Here the search runs over 12 films with (010) faces: the aim is an ionisation energy of 6.5 eV, within 0.1 eV, and each candidate is calculated on its own with PBEsol in CP2K. The crystal structures had already been relaxed with r2SCAN before these calculations were made.

Earlier calculations already give the band gap of each candidate, as the table below shows.

| candidate | crystal structure | film | band gap (eV) |
|---|---|---|---|
| TaVO5(010) | P2_1/m | 3.7 Å | 1.8 |
| Nb2O5(010) | Pmmn | 19.3 Å | 1.2 |
| TaNbO5(010) | P2_1/m | 7.7 Å | 2.4 |
| Al2Se3(010) | Cc | 13.4 Å | 1.8 |
| LiBO2(010) | P2_1/c | 6.6 Å | 5.3 |
| YScN2(010) | C2/m | 9.9 Å | 0.6 |
| NbVO5(010) | Cm | 9.2 Å | 1.7 |
| Al2In3As3P2(010) | Cm | 6.2 Å | 0.6 |
| Na3In2CoO6(010) | C2/m | 9.4 Å | 0.5 |
| Al3SbPN(010) | Cm | 7.3 Å | 1.1 |
| YNbO4(010) | C2/c | 10.9 Å | 3.5 |
| Sr3P4(010) | Fdd2 | 8.6 Å | 1.0 |

For films with (010) faces, past results indicate that the band gap and the ionisation energy tend to rise together. A larger band gap therefore points to a higher ionisation energy, which informs the next choice. Beginning with Sr3P4(010), we obtain an ionisation energy of 3.2 eV. To bring the value up, the next choice has a larger band gap: YNbO4(010), at 3.5 eV, giving 7.2 eV. Since the value is above the target, a crystal with a smaller band gap comes next. TaNbO5(010), whose band gap is 2.4 eV, yields 6.5 eV. This is the crystal being sought, so the search ends here.